Our aim is a density of 5.662 g/cm³ for CdTe (wurtzite), within 0.009 g/cm³, by choosing the biaxial strain in the (0001) plane. We find the right setting through Stillinger-Weber calculations done with LAMMPS. Calculations can be run only at the settings -0.8, 0, +0.8 and +1.6 %.

Our starting point is 0 %. There the result is 5.788 g/cm³. We know that stretching a crystal usually lowers its density. With the current value too high, this points to +1.6 % as the next setting, and the run there gives 5.663 g/cm³. That lies close enough to the target of 5.662 g/cm³, and the search is complete after two runs.